Searching crystals of four elements for a wanted formation energy

Suppose we want a crystal with a formation energy of −0.792 eV/atom, give or take 0.100 eV/atom, among 11 crystals of four elements. We calculate the formation energy of the candidates one by one with PBE, using SIESTA.

Before starting, it helps to look at the volume per atom of the candidates, which earlier calculations have already provided.

| candidate | volume per atom (Å³) |
|---|---|
| SnPb4Te4Se (Imm2) | 34.113 |
| Zr2Ta2ReW (C2/m) | 19.265 |
| Sr2ZrHfO6 (Amm2) | 14.402 |
| BaSrTi2O6 (Fm-3m) | 12.651 |
| Ag5HgSbO6 (P-31c) | 15.293 |
| Pd4Pt2SiGe2 (Pm) | 15.441 |
| BaZrGa2Pb2 (Amm2) | 29.300 |
| Nb3GeSnC3 (Pm) | 17.564 |
| Ta2VMoP4 (Pm) | 15.279 |
| BaSrAsI (R3m) | 39.646 |
| CaLaSn2O6 (R32) | 14.559 |

Among crystals of four elements, earlier results show that the formation energy is mostly higher when the volume per atom is larger. This guided which candidate we tried.

First we calculate Pd4Pt2SiGe2, which gives −0.520 eV/atom.

We need to bring the value down, so the next crystal should have a smaller volume per atom. We pick BaSrTi2O6 (12.651 Å³) and get −3.265 eV/atom.

If the result changes linearly with the volume per atom through the last two points, the target lies at about 15.165 Å³. We therefore take Ta2VMoP4, whose volume per atom of 15.279 Å³ is the closest left, and get −0.760 eV/atom.

This crystal is therefore the one we set out to find, with −0.792 eV/atom as the target, and no further candidates needed checking.